Finding the biaxial strain in the (0001) plane that gives Si3N4 (P31c) a chosen band gap

For Si3N4 (P31c), we search for the biaxial strain in the (0001) plane that brings the band gap to 6.878 eV, allowing a deviation of 0.020 eV. All runs use PBE0@PBE in GPAW. The structures were not relaxed with the same method: that step was done earlier with LDA. Only the following settings are available for runs: 0, +0.8, +1.6 and +2.4 %.

We begin at +0.8 % and obtain 6.709 eV. The value is below the target. With only one run we do not yet know the direction, so we try 0 % and obtain 6.871 eV. We have reached the target of 6.878 eV within the tolerance, which ends the search.